This search runs through 8 films with (001) faces, one vdW-DF-cx calculation in VASP at a time, until an electron affinity of 5.08 eV, within 0.10 eV, turns up. Before these calculations, PBE relaxes the crystal structures.

The table below shows the band gap of every candidate, taken from earlier calculations.

| candidate | crystal structure | film | band gap (eV) |
|---|---|---|---|
| Cs2CdF4(001) | I4/mmm | 7.4 Å | 3.6 |
| HfO2(001) | rutile | 19.4 Å | 3.4 |
| Si3Ge(001) | C2/m | 13.4 Å, H-capped | 1.0 |
| AlPO4(001) | P2_1 | 13.5 Å | 4.5 |
| PtSiS(001) | P2_13 | 11.7 Å | 0.6 |
| YNbO4(001) | P2/c | 10.6 Å | 3.4 |
| CsGaS2(001) | C2/c | 8.3 Å | 2.5 |
| SiO2(001) | P4_12_12 | 5.3 Å | 3.3 |

For films with (001) faces, earlier results link the two properties in opposite directions: where the band gap is larger, the electron affinity is mostly smaller. That pattern steers the search.

We begin with Cs2CdF4(001), which gives 1.85 eV. To raise the value, we try PtSiS(001), with a band gap of 0.6 eV, which is smaller. It returns 5.08 eV. This crystal fits the target, and the search finishes after two runs.